# Selecting from crystals of four elements a crystal with a required density

Which of 17 crystals of four elements has a density of 3.96 g/cm³, within 0.10 g/cm³? To find out, the density was calculated for one candidate after another with PET-MAD-S 1.6+D3(BJ) in UPET 0.3.1. Below is a table of the candidates with their mean atomic mass, which is already known.

```
candidate	mean atomic mass (u)
Cd4TeSeS2 (Pm)	90
Cd2SbPS6 (Cm)	57
Al2InP2N (P3m1)	41
Al2B3As3P2 (Cm)	37
Ga3SbAsP (Imm2)	73
CsRb2ScF6 (I4/m)	46
AlPSe2S2 (P-4)	47
NbReMoS6 (Cm)	63
Al2Ga2As3P (Amm2)	56
ZrSn3Se7S (Cm)	86
Ga8Te2Se3S3 (P3m1)	72
CsScTl2F6 (I4/m)	70
AlCd2AgTe4 (I-42m)	109
Li5PS4Cl2 (Amm2)	22
Al2GaAs2P (Imm2)	51
AlIn3Sb2P2 (Cmm2)	85
MgZnAsF (P-6m2)	46
```

Earlier results for crystals of four elements show that those with a higher mean atomic mass mostly have a higher density, and this was used to guide the choice of candidates. First, Al2InP2N was calculated, and the result is 3.69 g/cm³. Since the result is too low, I moved to AlPSe2S2, whose mean atomic mass is higher at 47 u, and this gives 3.00 g/cm³. The result for AlPSe2S2 moved away from the target, against the rule of thumb, so the mean atomic mass is clearly not all that matters. The search continues below. Since the result is too low, I moved to CsScTl2F6, whose mean atomic mass is higher at 70 u, and this gives 5.87 g/cm³. The last two results give a linear estimate of about 55 u for the mean atomic mass. Among those left, Al2Ga2As3P comes nearest at 56 u, and its result is 4.26 g/cm³. A linear estimate based on the last two results suggests a mean atomic mass of about 53 u. Of the remaining crystals, Al2GaAs2P (51 u) lies nearest to this, and its result is 3.88 g/cm³. As this falls within the tolerance, this crystal is the one sought, and no further crystals were examined.